**Biaxial strain in the (0001) plane needed to reach a target electronic permittivity in MoSe2 (P6_3/mmc)**

For MoSe2 (P6_3/mmc), the question is which biaxial strain in the (0001) plane gives an electronic permittivity of 14.326, within 0.001. Calculations with PBE+D3(BJ), run in VASP, are used to answer it. Keep in mind that runs exist only for -1.5, -0.75, 0, +0.75 and +1.5 %, so the answer must be one of these settings.

A first calculation at 0 % yields 14.372.

Too high so far. A second point is needed to see the direction, and the run at +1.5 % gives 14.552.

That moved away from the target. We therefore turn to the other side and try -1.5 %, obtaining 14.326.

This meets the target within the tolerance, and the search stops after three runs.